To establish the share of Sn replaced by Ge at which the volume per atom of Sn2Sb (P2) equaled 23.01 Å³ to within 0.30 Å³, a series of PBEsol calculations was run in the unnamed plane-wave code. Only the settings 0, 12.5, 62.5, 87.5 and 100 % were available for the calculations.

The search began at 0 %, which gave 27.33 Å³. With the first result too high at an end of the available range, all remaining candidates lay on a single side. 12.5 % was tried next and gave 26.63 Å³. A linear estimate from the last two runs placed the target near 77 %. The run at 87.5 %, the closest available setting, yielded 22.34 Å³. Since the target fell between the values obtained at 12.5 % and 87.5 %, an intermediate run at 62.5 % followed and yielded 23.78 Å³. Between 62.5 % and 87.5 %, two adjacent settings, the result crossed the target of 23.01 Å³ without either value falling within the tolerance. The nearest result, 22.34 Å³, was obtained with 87.5 %. By linear interpolation, the target corresponded to about 76 %.